# Tuning the lattice parameter a of CdSnO2 (P4/nmm) through the pressure

The question addressed by these r2SCAN+rVV10 calculations in VASP is at which pressure the lattice parameter a of CdSnO2 (P4/nmm) equals 4.010 Å, within a tolerance of 0.001 Å. Runs can be performed at 0, 0.5, 1 and 1.5 GPa, and at no settings in between.

Starting from 1 GPa, the first result is 3.996 Å.
At this point the result is too low. It is known that pressure usually shortens the lattice parameters. This points the search toward 0 GPa, where the value is 4.010 Å.
Since this falls within the tolerance, the search is finished.